Goal: among 9 crystals of space group R3m, one with a minimum direct gap of 1.9 eV, within 0.1 eV. The minimum direct gap is calculated per candidate with PBE+D3 in CP2K 2026.2. All structures had been relaxed beforehand with PBE+D3(BJ). The mean atomic mass needs no new calculation. Its values for all candidates are:

```
candidate  mean atomic mass (u)
Ga2SeS                    62.62
GaInSe2                   85.62
InSe                      96.90
Al2SeS                    41.25
LiInNF                    38.69
AlGaO3                    28.94
SnPbAs2                  118.94
GaInSeS                   73.89
In2SeS                    85.17
```

Within crystals of space group R3m, earlier results show that the minimum direct gap is mostly smaller when the mean atomic mass is higher. Candidates are chosen with this in mind.

1. The first candidate is InSe. Its minimum direct gap comes out as 0.3 eV.
2. The result falls short of the target. We pick a crystal with a lower mean atomic mass, LiInNF at 38.69 u, and obtain 0.9 eV.
3. We need a higher value and therefore a lower mean atomic mass. The next candidate, AlGaO3 (28.94 u), yields 1.9 eV.

The search ends with this crystal, which meets the target after three runs.